We search 11 crystals of four elements for one with an elastic constant C13 of 55 GPa to within 5 GPa, running PET-OMat-S calculations in UPET 0.3.1 one candidate at a time.

The table below lists the mean nearest-neighbour distance for every candidate, taken from earlier calculations.

| candidate | structure | mean nearest-neighbour distance (Å) |
|---|---|---|
| MgZrCu2O4 | P-6m2 | 2.069 |
| Li2InPTe | P4/mmm | 2.607 |
| Be4CdSe3S2 | I-4m2 | 2.234 |
| Na2MnCoAs2 | P-4m2 | 2.603 |
| Al4Co2NiPt | P4/mmm | 2.508 |
| Li2VSbO6 | P4/m | 1.991 |
| ZnCd2CuO4 | P3m1 | 2.065 |
| SrLiGaP2 | I-4m2 | 2.633 |
| CrWPN | P3m1 | 2.205 |
| MgZnCd2S4 | I-4 | 2.432 |
| La2AlCo2As | P4mm | 2.633 |

Earlier results give us a hint for crystals of four elements. Those whose mean nearest-neighbour distance is larger mostly have an elastic constant C13 that is lower, so we pick candidates with that in mind.

1. We start with MgZrCu2O4, whose elastic constant C13 comes out as 92 GPa.
2. Too high. We move to Be4CdSe3S2, whose mean nearest-neighbour distance is larger at 2.234 Å, and get 52 GPa.

This is close enough, so the search ends with this crystal after two runs.